To find the strain along [0001] under uniaxial stress giving GeSn (wurtzite) a uniaxial stress of 1.6 GPa (tolerance 0.3 GPa), a series of r2SCAN calculations was run in VASP 6.6.1. Calculations are available only at the following settings: -2.4, -1.2, +1.2 and +2.4 %.

At +2.4 %, the calculated value is 2.7 GPa. The last value is too high. Because more stretching needs more tensile stress, the search moves to -1.2 %. The result there is -1.4 GPa. A straight line through the last two points meets the target at about +1.4 %, so the next run is at +1.2 %, the nearest available setting. It gives 1.4 GPa. This is within the tolerance, and the search ends.